One candidate at a time, BLYP calculations in VASP give the volume per atom of 14 crystals that contain copper, with the aim of reaching 17.66 Å³ within 0.20 Å³. The following table lists the candidates and their mean atomic masses, which are already known.

```
candidate           mean atomic mass (u)
CuAu (R-3m)                       130.26
CuO (P4_2/mmc)                     39.77
Cu3O2 (I4/mmm)                     44.53
CuF2 (CdI2 type)                   33.85
CuO (I4/mmm)                       39.77
Cu2O (Pn-3m)                       47.70
NbCu (rock salt)                   78.23
CuPt (P4/nmm)                     129.31
CuO (C2/c)                         39.77
Ta3Cu (I4/mmm)                    151.60
CuO (wurtzite)                     39.77
Al2Cu (P4/mmm)                     39.17
ZnCu (CsCl type)                   64.46
Cu3Au (Cu3Au type)                 96.90
```

In earlier results for crystals that contain copper, a larger volume per atom is mostly found together with a higher mean atomic mass. This helps in picking the next candidate.

1. For the first candidate, Cu3O2, the calculated volume per atom is 12.96 Å³.
2. The result is too low. Turning to a higher mean atomic mass, the next candidate is CuPt (129.31 u), which gives 14.77 Å³.
3. This is too low, so a crystal with a higher mean atomic mass is next: Ta3Cu, whose mean atomic mass is 151.60 u. It gives 17.68 Å³.

This result, 17.68 Å³ for Ta3Cu, lies within the tolerance, and the search ends after three runs.